The question here is the pressure at which the change in volume per atom of NaCoO2 (R-3m) comes to -9.441 %, within 0.300 %. It is answered by calculations with SCAN in GPAW. Calculations can be done at 5, 10, 15 and 20 GPa and at no other setting.

The search begins at 15 GPa, with a result of -7.576 %.

This is too high, and one run does not show which way to go, so a second run is made at 10 GPa. It gives -5.434 %.

A straight line through the two latest results crosses the target near 19.4 GPa. The closest available setting is 20 GPa, and it yields -9.534 %.

This agrees with -9.441 % to within the tolerance, and the search is complete.

Every run described above is included in the table below, which keeps the order in which the runs were made.

```
pressure (GPa)  change in volume (%)
15                            -7.576
10                            -5.434
20                            -9.534
```